The question is which thickness of a film with (0001) faces brings the work function of TaSi2 (P6_222) to 4.198 eV, within 0.001 eV. Each run uses PBE in VASP 6.6.1. Runs can be made at 4.4, 6.6, 8.8 and 11 Å and at no other settings.

Starting at 4.4 Å gives 4.348 eV. The first run used the extreme setting and gave a value that is too high, so only settings on one side remain. The next is 8.8 Å, which gives 4.201 eV. Going further in the same direction, to 11 Å, gives 4.198 eV. This is within tolerance of the target, 4.198 eV, and the search ends after three runs.